Finding the biaxial strain in the (001) plane that gives Li2Si2O5 (Ccc2) a chosen mean nearest-neighbour distance

Calculations with PET-MAD-S 1.6, run in UPET, can tell us at which biaxial strain in the (001) plane the mean nearest-neighbour distance of Li2Si2O5 (Ccc2) comes to 1.6921 Å, within a tolerance of 0.0008 Å. Only the following settings can be computed: 0, +1, +2 and +3 %.

Starting at +1 %, the calculation returns 1.6829 Å.

The value so far is too low. Since stretching a crystal usually moves its atoms apart, the next setting to try is +3 %, on the side this points to. It gives 1.6921 Å.

This result is within the tolerance, which brings the search to an end.